### Finding the strain along [001] under uniaxial stress that gives Ba4CaZr5O15 (Cmmm) the wanted mean nearest-neighbour distance

This memo tracks a search on Ba4CaZr5O15 (Cmmm). The strain along [001] under uniaxial stress is varied until the mean nearest-neighbour distance is 2.2677 Å within 0.0008 Å. All runs use PET-OMat-S in UPET 0.3.1. Runs are possible at -2, -1, 0, +1 and +2 % only.

At 0 %, the first calculation gives 2.2696 Å. The last result was too high. The next step follows because stretching a crystal usually moves its atoms apart. It is -2 %, which gives 2.2592 Å. Bracket: -2 % to 0 %. Next setting inside the bracket: -1 %. Result: 2.2657 Å. No available setting hits the target. 2.2677 Å lies between the results of the adjacent settings -1 % and 0 %, and both are outside the tolerance. The nearer one is 0 %, at 2.2696 Å. A linear estimate places the target at about -0.5 %.